I need the strain along [1-100] under uniaxial stress at which BN (P6_3/mmc) has a volume per atom of 8.93 Å³, with a tolerance of 0.02 Å³. To find it I ran rev-vdW-DF2 calculations in Quantum ESPRESSO at several settings. I can run the calculation at -1.5, 0, +1.5 and +3 % and at no other setting.

The first run, at +3 %, gives 9.22 Å³.

It is known that stretching a crystal usually gives it more volume. The value I have is too high, so I stepped to 0 % on the appropriate side and obtained 8.99 Å³.

That step went the right way but not far enough, so I moved on to -1.5 %. It gives 8.88 Å³.

The search ends without a match. Between the neighbouring settings -1.5 % and 0 % the result crosses 8.93 Å³, but neither run is within tolerance. I record -1.5 % as the closest, with 8.88 Å³, and estimate by straight-line interpolation that 8.93 Å³ would be reached at about -0.8 %.